**On the share of S replaced by Se at which BaS (rock salt) attains a set transverse speed of sound**

Sought: the share of S replaced by Se at which the transverse speed of sound of BaS (rock salt) reaches 2.42 km/s, within 0.02 km/s. This is answered by calculations with PBEsol in VASP. Calculations are possible at 0, 25, 50, 75 and 100 % and at no other setting.

The first run is made at 25 %. Result: 2.33 km/s. The result falls short of the target. To learn the direction, a second run is made at 75 %. It gives 2.18 km/s. Wrong direction. The next run is made at 0 %, on the opposite side, and gives 2.42 km/s. This is within the tolerance of the target, and the search ends.